The question is at which strain along [001] under uniaxial stress the band gap of LiZnP (half-Heusler) reaches 1.75 eV, within 0.01 eV. We answer it with G0W0@PBEsol calculations in VASP. The structures weren't relaxed again. They had been relaxed with PBEsol before. We can only run the calculation at a fixed set of settings, namely -1.5, -1, -0.5 and 0 %.

At 0 %, the first calculation comes out at 1.78 eV. So the opening run was at the edge of the range, and it gave too high a value. There is no room to go further out, which means every remaining candidate is on one side. We take -1 % next and get 1.68 eV. A straight line through the last two results hits the target at roughly -0.30 %. The nearest setting to that is -0.5 %, which gives 1.73 eV. Neither -0.5 % nor 0 % gives a result within the tolerance of the goal, even though 1.75 eV lies between them and they are neighbours. The closer one is -0.5 %, which gives 1.73 eV. Interpolating linearly between the two results, we would expect to reach the target at about -0.30 %.